Picking a crystal with a given band gap from crystals of three elements

The question here is which of 16 crystals of three elements has a band gap of 5.262 eV, within 0.100 eV. We calculate the band gap for one candidate at a time with PBEsol+D3 in SIESTA 5.4.2.

From previous calculations, we already know the volume per atom of every candidate. They are listed below.

| candidate | volume per atom (Å³) |
|---|---|
| MgZnI4 (P2/m) | 31.5 |
| CdHg2Se3 (Cm) | 28.1 |
| Si2N2O (Cmc2_1) | 11.7 |
| GaIn2As3 (Imm2) | 26.3 |
| Ga3As2P (I-4m2) | 21.9 |
| BiIO (Pnma) | 24.4 |
| Bi2Te2Se (R-3m) | 31.3 |
| CaPb2O5 (C2/c) | 15.3 |
| LaAuO2 (R-3m) | 18.9 |
| GaInSb2 (P-4m2) | 31.5 |
| Sb4Te5S (Pm) | 30.0 |
| Na2CO3 (P6_3/mmc) | 11.9 |
| Mg4TeSe3 (P-43m) | 27.6 |
| BaSrO4 (Cmmm) | 14.9 |
| Ba4As2O (I4/mmm) | 31.7 |
| Ga3BAs4 (P-43m) | 20.1 |

To choose among the candidates, we lean on earlier results for crystals of three elements. In those, a larger volume per atom mostly came with a smaller band gap.

Our first calculation is for Mg4TeSe3. The result is 2.208 eV.

That is too low, so we pick a crystal with a smaller volume per atom next: Na2CO3, whose volume per atom is 11.9 Å³. It gives 3.369 eV.

To bring the value up, we choose a crystal with a smaller volume per atom, namely Si2N2O (11.7 Å³). The result is 5.304 eV.

So this crystal matches within the tolerance, and the search stops here.